My target is a mean nearest-neighbour distance of 1.6256 Å for SiO2 (P3_221), with a tolerance of 0.0009 Å. I vary the pressure and calculate each setting with PBE in VASP. I can only run calculations at the following settings: 0, 5, 10 and 20 GPa.

At 10 GPa I get 1.6147 Å.
The value so far was too low. Since pressure usually brings the atoms closer together, I moved to 5 GPa, on the side this points to, and obtained 1.6200 Å.
Fitting a line to the last two runs puts the target at about −0.3 GPa, so I went to 0 GPa as the nearest setting. It gives 1.6255 Å.
That is close enough to the target of 1.6256 Å, and the search ends here.